We have 13 crystals of space group Pm that contain sulfur and want one with an effective hole mass of 0.474 mₑ, within 0.020 mₑ. The effective hole mass is calculated for one candidate at a time, with PBE+D3(BJ) using the unnamed code.

The table below lists the band gap of each candidate, taken from earlier calculations.

| candidate | band gap (eV) |
|---|---|
| InBi2SbTe4S2 | 0.4 |
| In4TeSe2S | 0.3 |
| GaIn3S4 | 0.8 |
| Zr4Se3S5 | 0.4 |
| Sn4Se3S5 | 0.7 |
| In4Te2SeS | 0.3 |
| In8Se5S3 | 0.5 |
| Bi4SeS5 | 0.5 |
| Al8Se5S3 | 1.2 |
| GaIn3Se2S2 | 0.5 |
| In4Se3S | 0.4 |
| W2Mo2SeS7 | 0.8 |
| GaIn3SeS3 | 0.7 |

For crystals of space group Pm that contain sulfur, a larger band gap has mostly gone together with a larger effective hole mass in earlier results. We use this to decide which candidate to try.

Our first choice is In8Se5S3, and its effective hole mass turns out to be 0.175 mₑ. As the value falls short of the target, a crystal with a larger band gap is chosen next. This is GaIn3S4, at 0.8 eV, and the result is 0.278 mₑ. That is too low, so the next candidate should have a larger band gap: Al8Se5S3, at 1.2 eV. It gives 0.487 mₑ. That is close enough to 0.474 mₑ, and the search ends with this crystal.